### Finding the pressure that gives HgCdTe2 (P3m1) a set volume per atom

VASP 6.6.1 calculations with LDA guide the search. The target is a volume per atom of 32.76 Å³ for HgCdTe2 (P3m1), within 0.10 Å³. We vary the pressure. We restrict the search to the settings we can compute, which are 0, 1, 2 and 4 GPa.

The first run, at 4 GPa, gives 31.06 Å³. Physics points the way here: pressure lowers the volume per atom. With the value too low, we pick 2 GPa. The result is 32.11 Å³.

The last two runs give a linear estimate of about 0.8 GPa. We choose 1 GPa, the closest setting, and find 32.72 Å³. This meets the target of 32.76 Å³. The search ends.